## Tuning the mean nearest-neighbour distance of Zr2Ti2VN5 (R-3m) through the biaxial strain in the (0001) plane

The question was which biaxial strain in the (0001) plane brings the mean nearest-neighbour distance of Zr2Ti2VN5 (R-3m) to 2.190 Å, give or take 0.002 Å. I answered it with PBE runs in SIESTA. The calculations can only be done at -1.6, -0.8, 0, +0.8 and +1.6 %, so those are the values to pick from.

At 0 %, the result was 2.175 Å. So far the value is too low. Since stretching a crystal usually moves its atoms apart, the next setting should be +1.6 %. It gives 2.191 Å. This lies within the tolerance of the target. The search took two runs. Interpolating between runs, exactly 2.190 Å would be reached at about +1.500 %.